## How the lattice parameter a of SnGeSiC (Pmm2) depends on pressure

For SnGeSiC (Pmm2), I searched for the pressure that gives a lattice parameter a of 3.153 Å, within 0.007 Å. The runs used PBEsol in VASP. At the moment the only settings I can compute are 0, 4, 8, 12 and 16 GPa.

The first run, at 16 GPa, gives 3.094 Å.

The current value is too low. The relevant fact here is that pressure usually shortens the lattice parameters. Following it, the next setting is 12 GPa. That run gives 3.125 Å.

A linear estimate through the last two runs points to about 8.4 GPa. 8 GPa is the nearest setting available, and it gives 3.158 Å.

That result meets the target within the tolerance. No further runs are needed.